### Finding the pressure that gives ScInGe2Te5 (P3m1) the lattice parameter a we want

So, for ScInGe2Te5 (P3m1): which pressure brings its lattice parameter a to 4.20 Å, to within 0.01 Å? We'll work it out with optB88-vdW, using CP2K. We can only run it at 0, 1, 2 and 4 GPa, so those are the settings to pick from.

First try: 2 GPa, which gives 4.13 Å. We know that pressure usually shortens the lattice parameters. With the current value too low, the sensible next step is 0 GPa, and that gives 4.20 Å. This is close enough to 4.20 Å, within the tolerance, so the search is done after two runs.